**Setting the thickness of a film with (100) faces to match a wanted mean nearest-neighbour distance for PdIrGe (P4/nmm)**

Goal of this workflow: a mean nearest-neighbour distance of 2.4658 Å (within 0.0030 Å) for PdIrGe (P4/nmm), reached by adjusting the thickness of a film with (100) faces. Each run is a MACE-MPA-0 calculation in MACE 0.3.16. You can choose from 3.8, 5.8, 7.7 and 9.6 Å. Other settings cannot be run.

Running at 9.6 Å first, we obtain 2.4401 Å. With the first run at the end of the range already too low, every remaining candidate lies on one side. The workflow picks 5.8 Å and obtains 2.4642 Å. Since the value is within the tolerance, the workflow stops at this point.